**Finding the thickness of a film with (11-20) faces at which Li2BrCl (P3m1) reaches a target ionisation energy**

At which thickness of a film with (11-20) faces the ionisation energy of Li2BrCl (P3m1) comes to 8.37 eV, within 0.02 eV, is settled here by calculations with HSE06 in VASP. Before these calculations, all structures were relaxed with PBEsol. Within this work, runs are possible at 4, 8, 12 and 16 Å and at no other settings.

Starting at 12 Å, the calculation gives 8.08 eV.

Since the value is too low and one run alone cannot show the direction, a second run follows at 8 Å, giving 8.13 eV.

Since the last step did not go far enough, 4 Å comes next, giving 8.37 eV.

Since this result is close enough to the target of 8.37 eV, the search ends.